The aim is to find, among 12 crystals of space group P6_3/mmc, a crystal whose formation energy is -0.4454 eV/atom within 0.0600 eV/atom. We use MS2 in VASP and calculate one candidate at a time. Here are the mean nearest-neighbour distances of the candidates, from calculations done before.

| candidate | mean nearest-neighbour distance (Å) |
|---|---|
| Cr2AlC | 2.1210 |
| MgVN2 | 2.0700 |
| ZnPb3 | 3.2765 |
| SiO2 | 1.6016 |
| Ti2AlC | 2.2984 |
| AlW2C | 2.2890 |
| MgWN2 | 2.1254 |
| MgMoN2 | 2.1250 |
| Na3Sb | 3.0800 |
| SnO2 | 1.9196 |
| V2AlC | 2.1904 |
| ZnSn3 | 3.1292 |

The choice is guided by a trend seen in earlier results for crystals of space group P6_3/mmc: a larger mean nearest-neighbour distance mostly means a higher formation energy.

The search begins with ZnSn3. Its calculated formation energy is 0.0945 eV/atom. This is too high, so we go to a crystal with a smaller mean nearest-neighbour distance: Ti2AlC, whose mean nearest-neighbour distance is 2.2984 Å. It gives -0.7366 eV/atom. Since the value is too low, we move to Na3Sb, which has a larger mean nearest-neighbour distance (3.0800 Å). The result is -0.4494 eV/atom. This crystal is the one we were looking for.